# The minimum direct gap of Cd2SnO4 (Pbam) and the biaxial strain in the (100) plane that delivers it

Calculations with r2SCAN+SOC, run in the unnamed code, are used to find the biaxial strain in the (100) plane that brings the minimum direct gap of Cd2SnO4 (Pbam) to 1.10 eV, allowing 0.01 eV either way. Any answer has to come from a short list, since runs are available at -2.4, -1.2, 0, +1.2 and +2.4 % and nowhere in between.

We begin at 0 %, which yields 1.15 eV. Too high, then. Since one result says nothing about the direction of change, a further run follows at -1.2 %, producing 1.18 eV. On a straight line through the last two points, the target falls at about +2.0 %. The closest setting we can use is +2.4 %, and it yields 1.05 eV. A linear estimate from the last two runs points to roughly +1.0 %, so the next run is at +1.2 %, the nearest available, giving 1.11 eV. That is within the tolerance, so the search stops here.